A worked search: the ionisation energy of films with (010) faces

In this example we had 12 films with (010) faces and wanted to find one with an ionisation energy of 4.561 eV, within 0.200 eV. We calculated the ionisation energy with HSE03 in VASP, one candidate at a time. We did not relax the structures in this step. They had already been relaxed with PBEsol. The following table shows the band gap for each candidate, taken from earlier calculations.

| candidate | crystal structure | film | band gap (eV) |
|---|---|---|---|
| HfTiO4(010) | P2_1/m | 7.7 Å | 5.2 |
| Sc2AlIn3N6(010) | – | 10 Å, N at the surface | 1.1 |
| GeSnTe2(010) | Cm | 4.3 Å | 0.8 |
| AlGa3Sb4(010) | Cm | 10.8 Å | 0.9 |
| GeSnO4(010) | P2_1/c | 9.3 Å | 3.1 |
| ScAlN2(010) | C2/m | 7.6 Å | 1.5 |
| Na2SO4(010) | Fddd | 7.3 Å | 5.6 |
| YSc2N3(010) | Immm | 9.3 Å | 0.9 |
| Al5As3P2(010) | Cm | 4.0 Å | 2.6 |
| Al4Sb3As(010) | Cm | 10.7 Å | 0.9 |
| YScInN3(010) | Imm2 | 7.0 Å | 2.1 |
| Al3InN4(010) | Cm | 8.0 Å | 2.5 |

Among films with (010) faces, a larger band gap had mostly gone together with a higher ionisation energy in earlier results. This pattern helped us decide which candidate to try. As the first candidate we took Al4Sb3As(010). The result was 5.259 eV. Too high. We moved to a crystal with a smaller band gap and chose GeSnTe2(010), at 0.8 eV. Its result was 4.556 eV. Its result fell within the tolerance of the target, and we ended the search after two runs.